**Screening crystals of 5 elements by formation energy**

Among 11 crystals of 5 elements, which one reaches a formation energy of -2.229 eV/atom, to within 0.090 eV/atom? Candidates are calculated one by one with PBE in VASP. The following table shows the mean nearest-neighbour distance of the candidates, as obtained in earlier calculations.

```
candidate             mean nearest-neighbour distance (Å)
Ta2NbVC2N2 (P3m1)                                   2.202
Li4NbBi2SbO12 (Imm2)                                1.944
BaSrZrSnO6 (Pmm2)                                   2.243
MgCdHg2Te3S (Amm2)                                  2.705
Mg2Al2GaInO8 (Pm)                                   1.942
Al3Ga2SbAs2P2 (Cm)                                  2.442
Ca3Zn6BiAs3P2 (P31m)                                2.601
BaNa2MgP2O8 (P-3)                                   1.805
LiTaNbAgO6 (R3)                                     1.980
BaHfSnPbO6 (I-4)                                    2.225
LaYScAlO6 (R3)                                      2.027
```

For crystals of 5 elements, those whose mean nearest-neighbour distance is larger have mostly had a formation energy that is higher as well, according to earlier results. That guides which candidate comes next.

Ta2NbVC2N2 is calculated first and gives -0.677 eV/atom.

Above target. The next choice is BaNa2MgP2O8, with a smaller mean nearest-neighbour distance of 1.805 Å, giving -2.592 eV/atom.

A linear estimate from the last two results gives a mean nearest-neighbour distance of about 1.880 Å. The closest remaining candidate is Mg2Al2GaInO8 (1.942 Å). Its result is -2.439 eV/atom.

That is too low, so the next candidate should have a larger mean nearest-neighbour distance: LiTaNbAgO6, with 1.980 Å. It gives -2.286 eV/atom.

This is the crystal that was looked for, so the search ends here.